The task is to find, among 10 crystals of three elements, one whose band gap is 3.65 eV within 0.20 eV. Calculations use WC in Elk 10.4.9, one crystal at a time. All crystal structures had first been relaxed with PBEsol.

The mean atomic mass of each candidate is already known:

| candidate | structure | mean atomic mass (u) |
|---|---|---|
| LaScO3 | P3m1 | 46.4 |
| CoNiSi | half-Heusler | 48.6 |
| NbMoN | P3m1 | 67.6 |
| YPtBi | half-Heusler | 164.3 |
| K2PtF6 | P-3m1 | 43.0 |
| CuAgRu | P3m1 | 90.8 |
| Li3BrO | Pm-3m | 23.3 |
| BaLiF3 | cubic perovskite | 40.3 |
| ZrSnO3 | cubic perovskite | 51.6 |
| HfNbO4 | Cmmm | 55.9 |

The choice is guided by earlier results for crystals of three elements: where the mean atomic mass is higher, the band gap is mostly smaller. The first candidate is CoNiSi. Its band gap comes out at 0.00 eV. The result falls short, so the search moves to a lower mean atomic mass: Li3BrO (23.3 u) yields 4.33 eV. Joining the last two results by a straight line points to a mean atomic mass of about 27.3 u. Among the rest, BaLiF3, at 40.3 u, is closest. Its result is 6.64 eV. The rule of thumb fails for BaLiF3, whose result moved off target. Since mean atomic mass is not all that counts, more candidates follow. As the last result is too high, LaScO3, with a higher mean atomic mass (46.4 u), was calculated next and gave 3.52 eV. The match to 3.65 eV identifies this crystal as the one sought. Four runs were made in all.